## Finding the biaxial strain in the (001) plane that gives CsPH2O4 (P2_1) a desired minimum direct gap

For CsPH2O4 (P2_1), the biaxial strain in the (001) plane is sought at which its minimum direct gap comes to 5.593 eV, within 0.005 eV, by means of PBE+D3(BJ) calculations performed with GPAW 26.7.0. The crystal structures used in these calculations had previously been relaxed with PBEsol. Calculations are available only at -2.4, -1.6, -0.8 and 0 %, so the answer can be given only in terms of these settings.

Starting at -2.4 %, the first run returns 5.650 eV. The opening run used a setting at the limit of the range, and its value turned out to be too high. This left only one side of the range open, so the search moved on to -1.6 %, where the value was 5.631 eV. A straight line through the last two runs reaches the target at about 0.00 %. The nearest available setting is 0 %, which gives 5.551 eV. The last two runs, joined by a straight line, suggest that the target lies at about -0.84 %. The next run therefore uses -0.8 %, the nearest setting available, and gives 5.596 eV. This falls within the tolerance around the target of 5.593 eV, so the search closes after four runs.